**Finding the biaxial strain in the (001) plane at which Sc2GeTe2Se2 (I-4m2) has the wanted volume per atom**

The question for Sc2GeTe2Se2 (I-4m2) is at which biaxial strain in the (001) plane its volume per atom reaches 25.74 Å³, within 0.08 Å³. We answer it with r2SCAN calculations in GPAW. The available settings are -1.6, -0.8, 0, +0.8 and +1.6 %, and any answer must come from this list.

The first run, at 0 %, gives 26.44 Å³.

Our current value was too high. Physics helps here: stretching a crystal usually gives it more volume. That fixes the side of the next setting, -1.6 %, and the run there gave 25.70 Å³.

This result is inside the tolerance, so the search is complete.